Which of 13 crystals of two elements has a mean nearest-neighbour distance of 2.730 Å, within 0.030 Å? Candidates are calculated one at a time with rVV10 in the unnamed code.

The table lists the mean atomic mass of the candidates, which is already available.

<table>
<tr><th>candidate</th><th>structure</th><th>mean atomic mass (u)</th></tr>
<tr><td>HfSe3</td><td>P2_1/m</td><td>104</td></tr>
<tr><td>NiCl2</td><td>P4/mmm</td><td>43</td></tr>
<tr><td>MoTe2</td><td>P6_3/mmc</td><td>117</td></tr>
<tr><td>PbP</td><td>C2/m</td><td>119</td></tr>
<tr><td>CuBi</td><td>NiAs type</td><td>136</td></tr>
<tr><td>TiN</td><td>rock salt</td><td>31</td></tr>
<tr><td>Ti2N</td><td>rutile</td><td>37</td></tr>
<tr><td>MgCl2</td><td>R-3m</td><td>32</td></tr>
<tr><td>H8C13</td><td>P-1</td><td>8</td></tr>
<tr><td>VCl2</td><td>C2/m</td><td>41</td></tr>
<tr><td>AlS</td><td>P6_3/mmc</td><td>30</td></tr>
<tr><td>NiCl2</td><td>R-3m</td><td>43</td></tr>
<tr><td>TiSe2</td><td>P6_3/mmc</td><td>69</td></tr>
</table>

Among crystals of two elements, a higher mean atomic mass has mostly gone together with a larger mean nearest-neighbour distance in earlier results, and the choice was made accordingly. For the first candidate, AlS, the result is 2.335 Å. Since the value is too low, the next candidate should have a higher mean atomic mass. TiSe2 (69 u) is chosen and gives 2.605 Å. The value is under the target. Next is HfSe3, whose mean atomic mass is higher, at 104 u. The result is 2.587 Å. The value for HfSe3 is further from the target than expected from its mean atomic mass, which shows that mean atomic mass is not all that counts. Because the result is too low, PbP is calculated next, as its mean atomic mass of 119 u is higher. It gives 2.540 Å. This result for PbP does not follow the rule of thumb, as it is further from the target. Other factors besides mean atomic mass must matter. Since the value is too low, the next candidate should have a higher mean atomic mass. CuBi (136 u) is chosen and gives 2.748 Å. The search ends here, as this crystal fits the target. In total, five runs were made.